Tuning the in-plane stress of NiPtGe (Pm) by biaxial strain in the (010) plane

We looked for the biaxial strain in the (010) plane at which NiPtGe (Pm) has an in-plane stress of 0.3 GPa, to within 0.1 GPa, using PBE in VASP 6.6.1. Only the settings -1.6, -0.8, +0.8 and +1.6 % were available for the runs.

A first run was made at +1.6 % and gave 0.6 GPa. Because more stretching needs more tensile stress and the last result was too high, the next setting followed directly: -0.8 %. Its run gave -0.8 GPa. Following a straight line through the last two points, the target should be reached near +1.09 %. We used +0.8 %, the nearest available setting, and obtained 0.3 GPa. This was within the tolerance, so the search ended after three runs.